## Sr2NbAlO6 (P4/mmm): the share of Sr replaced by Ba required for a given density

The share of Sr replaced by Ba at which the density of Sr2NbAlO6 (P4/mmm) reaches 5.65 g/cm³, within 0.04 g/cm³, was determined by calculations with SevenNet-l3i5 in SevenNet 0.13.0. Calculations are restricted to the settings 0, 25, 50, 75 and 100 %, and no others can be run.

The first run, at 25 %, gave 5.43 g/cm³. Too low a value was obtained, and one run does not show which way to go. A second run at 50 % gave 5.65 g/cm³. This agrees with the target of 5.65 g/cm³ within the tolerance. In total, two runs were made.